**Biaxial strain in the (001) plane as a route to a target density in ZrHfNbN3 (I4mm)**

Which biaxial strain in the (001) plane gives ZrHfNbN3 (I4mm) a density of 9.659 g/cm³, within 0.010 g/cm³, is determined here by calculations with SevenNet-l3i5 in SevenNet 0.13.0. Runs could be performed at -0.8, 0, +0.8 and +1.6 % and at no other settings.

A first calculation at 0 % gives 9.573 g/cm³.

The value so far was too low. Since stretching a crystal usually lowers its density, the next run moved to -0.8 %, which gave 9.660 g/cm³.

That result is within the tolerance, and no further runs were needed.

An interpolation between the runs puts exactly 9.659 g/cm³ at about -0.791 %.